Volume per atom across crystals of four elements: a search for a target value

Among 14 crystals of four elements, we look for a volume per atom of 11.9 Å³ within 0.3 Å³, computing each candidate with PBE+U in VASP 6.6.1.

We start from the mean atomic mass, which is known for all candidates:

```
candidate               mean atomic mass (u)
Be3Fe8CoO16 (P-4m2)                       28
VFe2CoO6 (P-1)                            32
Sr4Mg3MnF16 (Cm)                          33
Na4V7NiO16 (Pm)                           27
Rb6TiCrO7 (Pc)                            48
Cs2RbCo3F9 (P6_3/mmc)                     47
Sr2ScCoO5 (Ima2)                          40
ZnCrRhO4 (P4_322)                         41
Tl4Fe3CoO8 (P2)                           73
NaCo2AuO3 (P2_12_12_1)                    55
EuMn6Ge2Sn4 (P6/mmm)                      85
Eu4MgSi2N6 (Fddd)                         59
NiSeO3F (P2_1/c)                          34
MnCoNiO4 (Imma)                           34
```

For crystals of four elements, earlier results link a higher mean atomic mass with a larger volume per atom in most cases. The next choice relies on this. For Sr2ScCoO5, the first candidate, we obtain a volume per atom of 14.5 Å³. Since the result is too high, we go to a lower mean atomic mass: Be3Fe8CoO16, at 28 u, gives 9.9 Å³. The last two results define a line that meets the target at a mean atomic mass of roughly 33 u. We choose Sr4Mg3MnF16, with 33 u, and get 14.3 Å³. A straight line through the two latest results points to a mean atomic mass near 30 u. Of the candidates left, VFe2CoO6 (32 u) fits best. It gives 10.2 Å³. After four runs, we stop the search. Judging from the results and the rule that guides the search, the wanted crystal has a mean atomic mass between 32 u and 33 u. No remaining candidate has a mean atomic mass in this interval. Of the computed crystals, VFe2CoO6 comes closest, with 10.2 Å³.